**Adjustment of strain along [110] under uniaxial stress toward a set Poisson's ratio for SiC (zinc blende)**

The aim was to find the strain along [110] under uniaxial stress at which the Poisson's ratio of SiC (zinc blende) reached 0.184, within 0.001. Calculations with PBEsol in Quantum ESPRESSO were used. Runs were possible only at -2.4, -1.6, -0.8 and 0 %.

A first calculation at 0 % returned 0.171. Run 1, at the end of the range, fell short of the target. The search therefore continued on the one remaining side with -0.8 %, which gave 0.175. A straight line through the last two runs reached the target at about -2.60 %. The nearest available setting, -2.4 %, gave 0.184. The tolerance was met at this point, and the search for 0.184 was complete.